For SiO2 (rutile), we searched for the pressure yielding a minimum direct gap of 5.53 eV within 0.02 eV, with each run calculated at the PBE level in ABINIT 10.8.3. Runs can be carried out only at 0, 2.5, 5 and 7.5 GPa, with no intermediate settings.

A first calculation at 0 GPa gives a value of 5.14 eV. With the first run placed at one end of the range of settings and its result too low, all remaining candidates lie on a single side. Among them, 5 GPa comes next, and it gives 5.41 eV. According to a linear estimate from the last two runs, the target is reached at about 7.2 GPa. At 7.5 GPa, the closest available setting, we find 5.54 eV. This agrees with the target of 5.53 eV within the tolerance, and the search therefore ends here.